### Strain along [11-20] under uniaxial stress needed for a given maximum zone-centre phonon frequency without LO shift in AlInS3 (P6_3/mmc)

At what strain along [11-20] under uniaxial stress does the maximum zone-centre phonon frequency without LO shift of AlInS3 (P6_3/mmc) come to 448.12 cm⁻¹, within a tolerance of 0.40 cm⁻¹? Calculations with PBEsol in VASP 6.6.1 are used to find out. Calculations for this entry are available only at -1, -0.5, 0, +0.5 and +1 %.

At 0 %, the starting point, the calculation yields 449.84 cm⁻¹.

The value is too high so far, and with a single data point the direction is not yet known. The second run, at +1 %, comes out at 446.13 cm⁻¹.

A linear estimate from the last two results puts the target near +0.46 %, so the next run is at +0.5 %, the closest setting available, and gives 448.02 cm⁻¹.

This meets the target of 448.12 cm⁻¹ within the tolerance, and the search is complete.

All runs from the steps above are collected in the table below, kept in the order in which they were done.

| strain (%) | max. phonon at Γ, no LO shift (cm⁻¹) |
|---|---|
| 0 | 449.84 |
| 1 | 446.13 |
| 0.5 | 448.02 |